Setting the minimum direct gap of Si2GeN4 (P2_1/m) by varying the pressure

Using GPAW with HSE06@PBE, runs at several settings were made to find the pressure at which the minimum direct gap of Si2GeN4 (P2_1/m) is 5.80 eV, within 0.03 eV. The geometries were not relaxed as part of these calculations, but had been relaxed beforehand with PBEsol. Only the settings 0, 5, 10 and 15 GPa were available for the runs.

At 0 GPa, the first calculation gives 5.38 eV. A value below the target was obtained in the first run, which used a setting at one end of the range. The search is therefore continued on the one remaining side, with 10 GPa. The result is 5.80 eV. This meets the target of 5.80 eV within the tolerance, which brought the search to an end.